The aim is to find, among 9 crystals of space group P3m1 that contain sulfur, one with a lattice parameter a of 3.767 Å (tolerance 0.020 Å). Candidates are calculated one by one using PBE in SIESTA 5.4.2. The table below gives the known mean atomic mass for every candidate.

```
candidate,mean atomic mass (u)
Zn3CdS4,55
Cd4Te2SeS,102
Zn3BeS4,42
Zn6TeSeS4,61
Mg2Mn4SeS5,42
MgZn3S4,44
Zn4Te2SeS,78
Hg4Te2SeS,146
ZnHg2SeS2,102
```

Earlier results for crystals of space group P3m1 that contain sulfur show that those with a higher mean atomic mass mostly have a larger lattice parameter a, and this guided the choice of candidates.

Starting with ZnHg2SeS2, the calculated lattice parameter a is 4.166 Å. Too high. Moving to a lower mean atomic mass, the search takes MgZn3S4, at 44 u, which returns 3.914 Å. To bring the value down, a candidate with a lower mean atomic mass is needed. Zn3BeS4, whose mean atomic mass is 42 u, gives 3.756 Å. That matches 3.767 Å closely enough, so the search stops after three runs.